Screening crystals of three elements by minimum direct gap

To find which of 12 crystals of three elements reaches a minimum direct gap of 3.2 eV (within 0.1 eV), I ran PBE in SIESTA on one candidate after another.

Earlier calculations give the formation energy of each candidate, listed in the table below.

| candidate | structure | formation energy (eV/atom) |
|---|---|---|
| HfSiO4 | P2_1/c | -2.90 |
| NaLiO | half-Heusler | -1.44 |
| RbYF4 | R-3m | -3.80 |
| CuAg3I4 | R-3m | -0.32 |
| LuYO3 | P6_3/mmc | -3.56 |
| ScInN2 | P4/mmm | -0.92 |
| AlGa5As6 | Cm | -0.38 |
| K3GaO3 | C2/m | -1.66 |
| NaAuF4 | I4/mcm | -1.78 |
| AlGa5P6 | Cm | -0.44 |
| ZnIn2Se4 | I-42m | -0.62 |
| Hf2TiO6 | Immm | -3.26 |

Among crystals of three elements, a higher formation energy has mostly gone with a smaller minimum direct gap in earlier results. I relied on that when picking candidates.

I began with K3GaO3. Its minimum direct gap comes out at 2.6 eV.

To bring the value up, NaAuF4 is chosen for its lower formation energy (-1.78 eV/atom). Result: 1.8 eV.

That result for NaAuF4 goes against the trend, so the formation energy alone doesn't decide it. I continued from this point. To bring the value up, HfSiO4 is chosen for its lower formation energy (-2.90 eV/atom). Result: 3.0 eV.

A linear estimate from the last two results gives a formation energy of roughly -3.09 eV/atom, so I went with Hf2TiO6 (-3.26 eV/atom), the closest left, and got 1.7 eV.

That result for Hf2TiO6 goes against the trend, so the formation energy alone doesn't decide it. I continued from this point. To bring the value up, RbYF4 is chosen for its lower formation energy (-3.80 eV/atom). Result: 7.0 eV.

Linearly, the last two results point to a formation energy of about -3.41 eV/atom. The nearest remaining crystal is LuYO3 with -3.56 eV/atom. It comes out at 3.2 eV.

This crystal is the one I was searching for.